**Density of SiGe (zinc blende) as a function of biaxial strain in the (110) plane**

The biaxial strain in the (110) plane is varied until the density of SiGe (zinc blende) equals 4.00 g/cm³ to within 0.01 g/cm³. Each run is a calculation with MS2 in GPAW 26.7.0. Runs can be carried out at -1.6, -0.8, 0, +0.8 and +1.6 % only.

A first calculation is carried out at 0 %. It gives 3.91 g/cm³.

The present value is too low. As stretching a crystal usually lowers its density, the appropriate next setting is −1.6 %. The calculation at this setting gives 4.00 g/cm³. This value agrees with the target of 4.00 g/cm³ within the tolerance, so no further run is required.